### Selecting from crystals that contain fluorine by Young's modulus

The question is which of 9 crystals that contain fluorine reaches a Young's modulus of 23.41 GPa, within 2.00 GPa. We answer it by calculating one candidate after the other with rVV10 in the unnamed plane-wave code.

Below is the formation energy of each candidate, taken from earlier calculations.

```
candidate              formation energy (eV/atom)
PTeH2C8F3 (P-1)                             −0.28
CdPbPF (P4/nmm)                             −0.88
HgH4C3NF2 (P-1)                             −0.51
SiH22C16Br6N2F2 (P-1)                       −0.37
AsNF2 (Cmc2_1)                              −0.94
SrCdPF (P4/nmm)                             −1.89
PNF2 (Cmc2_1)                               −1.74
CaCdPF (P4/nmm)                             −1.81
TeH2C10O2F4 (P-1)                           −0.43
```

A useful guide comes from earlier results for crystals that contain fluorine. Those with a higher formation energy mostly have a lower Young's modulus, so we pick candidates with this in mind.

The first candidate is TeH2C10O2F4, and its Young's modulus comes out as 14.03 GPa.

This is too low, so we turn to a crystal with a lower formation energy: CdPbPF, whose formation energy is −0.88 eV/atom. It gives 39.25 GPa.

By a straight-line estimate, we want a formation energy of about −0.60 eV/atom. The remaining candidate closest to this is HgH4C3NF2, at −0.51 eV/atom, and it gives 24.06 GPa.

This value is within the tolerance, so this crystal is the one we wanted.